## Search over share of Ga replaced by Al for a target band gap in Ga2InN3 (Cm)

The following runs, performed with PBEsol in GPAW 26.7.0, seek the share of Ga replaced by Al that brings the band gap of Ga2InN3 (Cm) to 1.15 eV, with a tolerance of 0.04 eV. All structures used here were previously relaxed with PBE. Calculations are available only at the following settings: 0, 25, 50, 75 and 100 %.

Starting at 75 %, the value obtained is 1.36 eV. As the result exceeds the target and the direction of change is not yet known, a further run follows at 50 %, giving 1.17 eV. The result is within the tolerance, so no further run is needed. In total, two runs were made.